The question is at which pressure the volume per atom of Co3Cu5 (P-6m2) reaches 11.99 Å³, within 0.05 Å³. Calculations with PBE in the unnamed code answer it. Runs are available only at 0, 4, 8 and 12 GPa.

At 0 GPa, the first run gives 12.61 Å³. So far the result is too high. Because pressure lowers the volume per atom, the search moved to 4 GPa. That run gave 12.26 Å³. A linear estimate from the last two runs puts the target near 7.1 GPa. The closest setting is 8 GPa, which gives 11.96 Å³. No further runs are needed. The tolerance is met.